The question is which of 13 crystals that contain vanadium reaches a density of 5.210 g/cm³, within 0.200 g/cm³. Each candidate is calculated in turn, with r2SCAN in the unnamed code.

For every candidate, the mean atomic mass is known in advance. It is listed below.

```
candidate          mean atomic mass (u)
Mg2VGaP4 (I-4)                    36.65
VRu3 (Cu3Au type)                 88.54
V2AlC (R3m)                       35.22
V5Ru (Cmmm)                       59.30
Ti2VC3 (I4/mmm)                   30.45
Nb3VCN3 (P3m1)                    47.96
HfVF6 (Fm-3m)                     42.93
VSi2 (I4/mmm)                     35.70
VAlC2 (R-3m)                      25.49
NbVCN (Pmm2)                      42.47
VRuGe (P-6m2)                     74.88
Nb3VN4 (Pmm2)                     48.21
V5Si (Cmmm)                       47.13
```

Guide for the search: in earlier results for crystals that contain vanadium, the density is mostly higher where the mean atomic mass is higher.

Start with Nb3VN4. The run gives 7.882 g/cm³. The last result is too high, so the search moves to a lower mean atomic mass. VAlC2 (25.49 u) gives 4.622 g/cm³. A straight line through the last two results puts the target at a mean atomic mass of about 29.59 u. Of the candidates left, Ti2VC3 comes nearest with 30.45 u, and it gives 5.217 g/cm³. It meets the target of 5.210 g/cm³ within the tolerance. The search stops after three runs.